### Share of Na replaced by Li required for a target volume per atom in Na (hcp)

This search determines the share of Na replaced by Li that gives Na (hcp) a volume per atom of 36.57 Å³ within 0.80 Å³. Each run is a PBEsol calculation in VASP 6.6.1. The available settings are limited to 0, 33.3, 83.3 and 100 %.

The search begins at 83.3 %, which gives 22.79 Å³.

Too low so far. To find out which way to go, a second run is made at 33.3 %, with the result 30.88 Å³.

The last step went the right way but not far enough, so the next run is at 0 %. It gives 36.33 Å³.

The result lies close enough to the target of 36.57 Å³, so no further run is needed.